Which crystal to pick among crystals of space group P-31m that contain oxygen for a target minimum direct gap

The goal here is to find, among 8 crystals of space group P-31m that contain oxygen, one with a minimum direct gap of 6.38 eV, within 0.06 eV. Candidates were calculated one after another with PBE0@PBE in GPAW. Be aware that the structures were not relaxed with the same method. The relaxation was done earlier with PBEsol.

The candidates are listed below together with their mean atomic mass, which was already available.

| candidate | mean atomic mass (u) |
|---|---|
| BaSb2O6 | 53 |
| SrBi2O6 | 67 |
| BaCaSb4O12 | 48 |
| SrAs2O6 | 37 |
| CdSb2O6 | 50 |
| PbSb2O6 | 61 |
| SrSb2O6 | 47 |
| CaSb2O6 | 42 |

Among crystals of space group P-31m that contain oxygen, a higher mean atomic mass has mostly gone with a smaller minimum direct gap in earlier results, and the search uses this.

A first calculation for CaSb2O6 yields a minimum direct gap of 5.66 eV. The value falls short, which points to a crystal with a lower mean atomic mass. Next is SrAs2O6 (37 u), giving 6.39 eV. This crystal meets the target of 6.38 eV and is the one we wanted. The search took two runs.